Using HSE06 in the unnamed code, we search for the biaxial strain in the (110) plane at which the density of Ti2N (rutile) equals 5.24 g/cm³, give or take 0.02 g/cm³. Calculations are available only at -3, -2, -1 and 0 %, so the answer has to be one of these settings.

The search opens with a run at 0 %, which gives 5.03 g/cm³. Because stretching a crystal usually lowers its density and the current value is too low, the search moves to −1 %. The result there is 5.11 g/cm³.

Fitting a straight line to the last two runs puts the target at about −2.6 %. We take −3 %, as close as we can get, and find 5.27 g/cm³. The results at −3 % and −1 % bracket the target. A run at −2 %, between them, yields 5.19 g/cm³. Neither −3 % nor −2 % gives a result within the tolerance, although 5.24 g/cm³ lies between their results and the two are adjacent settings. The best we can report is −3 %, with 5.27 g/cm³. A linear estimate places the target near −2.6 %.